The aim was to find the pressure that brings the lattice parameter c of TaWMo2Si8 (Cmm2) to 9.0609 Å, within a tolerance of 0.0040 Å, on the basis of PBEsol calculations carried out in VASP. Runs can be carried out only at 0, 1.5, 3 and 6 GPa, with no intermediate settings.

A first calculation at 0 GPa gives a value of 9.0807 Å. It is known that pressure usually shortens the lattice parameters. As the value reached so far is too high, the search moves to the side this points to, where 3 GPa gives 9.0366 Å. A straight line through the last two runs reaches the target at about 1.3 GPa. The nearest available setting is 1.5 GPa, which gives 9.0583 Å. This value is within the tolerance, so the search ends after three runs.